Finding the strain along [1-100] under uniaxial stress that gives Al6C3N2 (R-3m) the wanted volume per atom

We looked for the strain along [1-100] under uniaxial stress at which the volume per atom of Al6C3N2 (R-3m) comes to 11.515 Å³, give or take 0.005 Å³. All runs were done with MACE-MPA-0 in MACE 0.3.16. We only have calculations at -1, -0.5, 0, +0.5 and +1 %, so those are the settings to choose from.

The first run, at 0 %, gives 11.532 Å³.

So far the result is too high. We know that stretching a crystal usually gives it more volume, so the search moves to -0.5 %. That run gives 11.505 Å³.

The results for -0.5 % and 0 % bracket the target of 11.515 Å³, and there is no setting between them. Neither is within the tolerance, so the search stops without a match. The nearest result is 11.505 Å³, from -0.5 %. Connecting the two results by a straight line, the target is met at about -0.31 %.